# Finding a wanted elastic constant C11 among crystals of three elements

The aim is to find, among 8 crystals of three elements, one with an elastic constant C11 of 84.68 GPa ± 10.00 GPa. Candidates are calculated one by one with PET-OMat-S in UPET 0.3.1.

The mean nearest-neighbour distance of each candidate is known from earlier calculations:

| candidate | mean nearest-neighbour distance (Å) |
|---|---|
| BaZn3Ga (I4mm) | 2.8034 |
| BaPb2S3 (P-3m1) | 3.0617 |
| W2MoSi6 (I4/mmm) | 2.6072 |
| TaW2C3 (P-6m2) | 2.2104 |
| Si2SnC3 (P6_3mc) | 1.9294 |
| ZrCuSn2 (P4/nmm) | 2.8210 |
| NiCu3Pt2 (P-3m1) | 2.5841 |
| ZrGaIr4 (F-43m) | 2.7523 |

Among crystals of three elements, earlier results link a larger mean nearest-neighbour distance to a lower elastic constant C11 in most cases. We use this to choose.

1. The first candidate is Si2SnC3. Its elastic constant C11 comes out at 340.14 GPa.
2. This is too high. A crystal with a larger mean nearest-neighbour distance is next: NiCu3Pt2, with 2.5841 Å. It gives 325.84 GPa.
3. The result exceeds the target. We move to BaPb2S3, with a larger mean nearest-neighbour distance of 3.0617 Å, and get 79.67 GPa.

This crystal is the one that was looked for.